**Search over share of Zr replaced by Hf for a target lattice parameter c in ZrTiH2 (Pm)**

This search looks for the share of Zr replaced by Hf that brings the lattice parameter c of ZrTiH2 (Pm) to 7.7049 Å within 0.0050 Å. All runs use vdW-DF-cx in SIESTA. Only the settings 0, 33.3, 66.7 and 100 % were available for the runs.

The first run, at 33.3 %, gives 7.7379 Å. A second run at 66.7 % is needed, because the value is too high and one point alone does not show the direction. It gives 7.7172 Å. According to a straight line through the two latest runs, the target should be met near 87 %. The nearest setting, 100 %, gives 7.6904 Å. None of the settings meets the tolerance. The results for 66.7 % and 100 %, which are neighbours, lie on either side of 7.7049 Å. Closest is 66.7 % with 7.7172 Å, and linear interpolation between the two places the target near 82 %.